For ScInO3 (P3m1), we search for the biaxial strain in the (11-20) plane that brings the volume per atom to 11.728 Å³. A result within 0.030 Å³ counts as a match. The method is PBEsol, and the program is GPAW. The runs are limited to -2.4, -1.2, 0, +1.2 and +2.4 %.

At −1.2 %, the first run gives 11.497 Å³. The value so far is too low. We know that stretching a crystal usually gives it more volume. So the next run used 0 %. It gave 11.639 Å³. A straight line through the last two runs reaches the target at about +0.8 %. The nearest setting we can use is +1.2 %. It gives 11.787 Å³. Between 0 % and +1.2 % there is no other setting. The target of 11.728 Å³ lies between their results, but neither is within the tolerance. The closest is +1.2 %, with 11.787 Å³. A linear estimate gives about +0.7 %.